This search goes through 14 films that contain indium looking for a surface energy of 0.782 J/m², within 0.050 J/m². We run LDA in CP2K on one candidate at a time.

For each candidate, the mean nearest-neighbour distance is known from calculations done before. The values are:

| candidate | crystal structure | film | mean nearest-neighbour distance (Å) |
|---|---|---|---|
| AlGaInN3(100) | P2_1 | 9.8 Å | 1.89 |
| Al2In(11-20) | CdI2 type | 7.5 Å | 2.78 |
| ScInN2(001) | I4_1/amd | 6.8 Å | 2.18 |
| In2IBr(010) | Amm2 | 4.6 Å | 2.99 |
| InN(110) | zinc blende | 5.4 Å | 2.08 |
| InBi(110) | zinc blende | 7.1 Å | 2.88 |
| Al2In2BAs5(010) | Cm | 6.0 Å | 2.32 |
| GaInSeS(100) | Pmn2_1 | 3.9 Å | 2.45 |
| InAgSe2(11-20) | P3m1 | 6.4 Å | 2.54 |
| Al2InSbAs2(100) | Imm2 | 10.5 Å | 2.49 |
| Sc2InN3(010) | Immm | 4.5 Å | 2.17 |
| GaInSb2(11-20) | P3m1 | 4.5 Å | 2.62 |
| In2Ni3Bi2(001) | C2/m | 5.1 Å | 2.50 |
| In2SbAs(110) | I-42d | 13.4 Å | 2.66 |

For films that contain indium, past results suggest that a lower surface energy usually comes with a larger mean nearest-neighbour distance. We pick candidates with that in mind. The search opens with InN(110). Its surface energy is 1.669 J/m². To bring the value down to the target, we chose a crystal with a larger mean nearest-neighbour distance, namely InAgSe2(11-20) at 2.54 Å. The result is 0.327 J/m². Going by a linear estimate from the last two results, the target lies at a mean nearest-neighbour distance of about 2.38 Å. The best match left is Al2In2BAs5(010) at 2.32 Å, giving 0.786 J/m². This crystal meets the target of 0.782 J/m², which completes the search.